What we set out to find was the strain along [001] under uniaxial stress that brought the band gap of Si2N2O (Cmc2_1) to 7.816 eV within 0.010 eV, using GLLB-SC calculations in GPAW 26.7.0. The geometries came from an earlier relaxation with PBE. Only the settings -1, -0.5, 0, +0.5 and +1 % are admissible for the calculations.

To begin with we ran at +0.5 %, and the result was 7.836 eV.

The value so far was too high. One point could not tell us the direction, so a second run at +1 % was needed, and it gave 7.787 eV.

In the end no setting worked. The target of 7.816 eV lay between the results for +0.5 % and +1 %, which were neighbours, but neither result fell within the tolerance. The closer one was +0.5 %, with 7.836 eV. A straight line between the two results reached the target at about +0.70 %.